## Search over pressure for a set mean nearest-neighbour distance of BiSbTe3 (P3m1)

The mean nearest-neighbour distance of BiSbTe3 (P3m1) should come to 3.040 Å (tolerance 0.001 Å). The pressure is varied, and each setting is calculated with r2SCAN+D3(BJ) in VASP. Calculations are limited to 0, 0.5, 1 and 2 GPa.

First run at 1 GPa: 3.052 Å. Current value too high. As pressure usually brings the atoms closer together, 2 GPa is the setting to try now. It gives 3.040 Å. That is within the tolerance of the target, so the search stops here.